## ZrH2 (I4/mmm): finding the pressure that gives the wanted elastic constant C33

For ZrH2 (I4/mmm), which pressure gives an elastic constant C33 of 170.97 GPa? A result within 4.00 GPa counts. We find out with PET-OMAD-S in UPET. Keep the available settings in mind. They are 0, 5, 10 and 15 GPa, and nothing in between.

First run: at 0 GPa, we get 135.30 GPa.

Since the first setting was at the end of the list and gave a value that is too low, the remaining settings all lie on one side. We take 5 GPa. The result is 171.26 GPa. That falls within the tolerance. We are done after two runs.